For Cu (fcc), the pressure was sought at which the calculated product of resistivity and mean free path equals 6.304 ×10⁻¹⁶ Ω m² within 0.010 ×10⁻¹⁶ Ω m². All runs used PBEsol in Quantum ESPRESSO 7.5. Runs are restricted to 0, 3, 6, 9 and 12 GPa.

Starting at 0 GPa, the calculation yields 6.501 ×10⁻¹⁶ Ω m². The first run was made at one end of the available range, and its result was too high. Only settings on one side of it therefore remain, and the next run uses 6 GPa, which gives 6.365 ×10⁻¹⁶ Ω m². Joining the last two runs by a straight line gives an estimate of about 8.7 GPa, and the closest setting that can be used, 9 GPa, gives 6.303 ×10⁻¹⁶ Ω m². Thus 9 GPa is the setting sought, with 6.303 ×10⁻¹⁶ Ω m², reached in three runs.